At which share of Sn replaced by Si does SnO2 (rutile) reach a volume per atom of 11.1 Å³, within 0.1 Å³? This is determined by calculations with rigid-ion Morse in LAMMPS. Calculations are available only at 0, 25, 50 and 75 %.

The first run, at 0 %, gives 12.0 Å³.

Result of the first run, at an extreme setting: too high. Settings on one side are therefore excluded, and 25 % is run next. It gives 11.1 Å³. That lies within the tolerance, so no further runs are made.